The aim is to find the biaxial strain in the (001) plane at which Pt2SiGe (Pmc2_1) reaches an in-plane stress of -4.48 GPa, to within 0.40 GPa. We use MACE-MPA-0 calculations, run in MACE 0.3.16. We can only run the calculation at -2, -1, +1 and +2 %.

To begin with, we calculate at +1 % and get 2.09 GPa. The value so far is too high. Since more stretching needs more tensile stress, the next setting to try is -2 %, which gave -4.55 GPa. With that, the result is within the tolerance and the search is done. To hit -4.48 GPa exactly, interpolation between the runs points to about -1.97 %.